Tuning the lattice parameter b of SrMgZrHfO6 (Pmm2) by pressure

Calculations with PBEsol, run in VASP, were set up to find the pressure at which the lattice parameter b of SrMgZrHfO6 (Pmm2) reached 5.73 Å, give or take 0.01 Å. Only a fixed set of settings was available for the simulations: 0, 2, 4 and 8 GPa.

At 0 GPa, the starting point, the result was 5.79 Å.
With the current value too high, the search drew on a basic fact: pressure usually shortens the lattice parameters. Following it, the next run was made at 4 GPa and gave 5.73 Å.
This matched 5.73 Å closely enough, and the search was complete.